## Searching crystals that contain antimony for a target effective electron mass

Among 13 crystals that contain antimony, we want the one that reaches an effective electron mass of 0.133 mₑ, within 0.020 mₑ. We compute the effective electron mass with rVV10 in the unnamed code, one crystal after another.

Here is the band gap for each candidate, taken from earlier calculations.

```
candidate	structure	band gap (eV)
GeBi2Sb2S7	P3m1	0.465
GeSnSb4S8	C2/m	0.354
GeSnSb4S8	R-3m	0.387
Ga2GeSb2S7	P3m1	0.407
ScGeSnSbSe3S2	P3m1	0.695
SbAsS3	C2/m	0.624
GeSb2Te3Se	R3m	0.327
GeBiSb3S7	P3m1	0.431
ScGeSnSbSeS4	P3m1	0.651
ScGeSb3S7	P3m1	0.693
GeBi3SbTe7	P3m1	0.318
Y3GeSbS7	P3m1	1.092
NbPb2SbO6	Pmm2	0.631
```

Here the band gap helps us. For crystals that contain antimony, earlier results show that a larger band gap mostly means a larger effective electron mass, so we pick candidates accordingly. First up is ScGeSnSbSeS4. It comes out at 0.637 mₑ. That is too high, so we pick a crystal with a smaller band gap: GeBi3SbTe7, at 0.318 eV, which gives 0.119 mₑ. This crystal fits 0.133 mₑ, and the search ends here after two runs.